Which biaxial strain in the (010) plane gives Si3GeSn4 (Pmm2) a mean nearest-neighbour distance of 2.5675 Å, within 0.0030 Å? Runs with rSCAN in VASP settle it. The available settings are -2.4, -1.2, 0, +1.2 and +2.4 %, and no others can be run.

At 0 % the result is 2.5750 Å. -2.4 % comes next, because stretching a crystal usually moves its atoms apart and the value so far is too high. It gives 2.5419 Å. The results at -2.4 % and 0 % bracket the target. At -1.2 %, between the two, the result is 2.5583 Å. No available setting reaches 2.5675 Å within the tolerance. The results for -1.2 % and 0 %, which are neighbours, enclose it. Of these, 0 % is closer, giving 2.5750 Å. Drawing a straight line between them, the target is met near -0.5 %.

For reference, the runs above are listed here in the order they were done.

```
strain (%)  mean nearest-neighbour distance (Å)
0                                        2.5750
-2.4                                     2.5419
-1.2                                     2.5583
```